Controlling the band gap of Ga2Cd3SnO8 (Cm) with the biaxial strain in the (001) plane

Runs with r2SCAN+rVV10 in VASP were used to locate the biaxial strain in the (001) plane at which the band gap of Ga2Cd3SnO8 (Cm) equals 0.98 eV to within 0.01 eV. The crystal structures were relaxed with LDA beforehand, and these calculations use those geometries. Calculations can only be done at -1.2, 0, +1.2 and +2.4 %.

The first run, at 0 %, gives 1.06 eV.
The result lies above the target, so a second point is needed to find the direction. At +1.2 % the value is 1.03 eV.
A linear estimate from the last two points puts the target near +3.2 %. The closest setting that can be run is +2.4 %, and it gives 0.98 eV.
The value is acceptably close to 0.98 eV, so no further runs are needed.